The task: find the biaxial strain in the (001) plane at which In3AsP2 (Pmm2) has a mean nearest-neighbour distance of 2.5507 Å, to within 0.0010 Å. We compute with PBEsol in VASP 6.6.1. Only -2, -1, 0, +1 and +2 % are available as settings for the runs.

A first run at 0 % returns 2.5620 Å.

The current result is too high. We use the fact that stretching a crystal usually moves its atoms apart and choose -1 % as the next setting. This run gives 2.5545 Å.

That moves toward the target but falls short, so the next run is at -2 %, which yields 2.5471 Å.

The search ends without a match. Settings -2 % and -1 % lie next to each other and enclose the target 2.5507 Å, yet both miss the tolerance. We report -2 % as the closest, at 2.5471 Å, and estimate by linear interpolation that the target corresponds to about -1.5 %.